This section seeks the strain along the line at right angles to a shortest lattice vector under uniaxial stress at which GaIn3Te2Se2 (single layer) attains a band gap of 1.294 eV, to within 0.004 eV, using PBEsol as implemented in GPAW. Calculations are available only at -2, -1, 0, +1 and +2 %, so the answer can be given only in terms of these settings.

A first calculation at +2 % gives a value of 1.217 eV. With the first run at one end of the range producing a value that was too low, only settings lying on one side were left to examine. Of these, 0 % came next, and the result was 1.274 eV. A straight line through the last two runs reaches the target at about -0.7 %. The nearest available setting is -1 %, which gives 1.293 eV. No further calculation is required, as this result already lies within the tolerance.